This search uses PBEsol in PySCF to calculate the effective hole mass of 10 crystals of four elements, one at a time, until one comes to 0.61 mₑ within 0.02 mₑ. Earlier calculations already give the band gap of each candidate:

```
candidate           band gap (eV)
YAlInN3 (P3m1)              1.486
Cd4P6ICl (C2)               1.085
Al3GaSbAs3 (R3m)            0.528
YScGaN3 (P3m1)              0.714
HfTiPb2O6 (P4/mmm)          1.599
Al4SbAs2P (Pmm2)            0.625
AlB2AsP2 (I-4m2)            0.455
GaBSbP (P3m1)               0.540
K2PtI2Br2 (Cmmm)            0.939
Al2In2SeS5 (C2)             1.093
```

For crystals of four elements, earlier data suggest the band gap and the effective hole mass mostly rise together: a larger band gap usually means a larger effective hole mass. This steers the search. First up is Al3GaSbAs3, which gives 0.16 mₑ. Since the value falls short, we turn to K2PtI2Br2, with a larger band gap of 0.939 eV. The result is 1.65 mₑ. By a straight line through the two latest points, the target corresponds to a band gap of about 0.652 eV. We pick Al4SbAs2P, at 0.625 eV, and get 0.34 mₑ. Using a linear estimate, a band gap of about 0.690 eV should hit the target. The best match left is YScGaN3, with 0.714 eV, and its result is 0.62 mₑ. That is a match, which ends the search after four runs.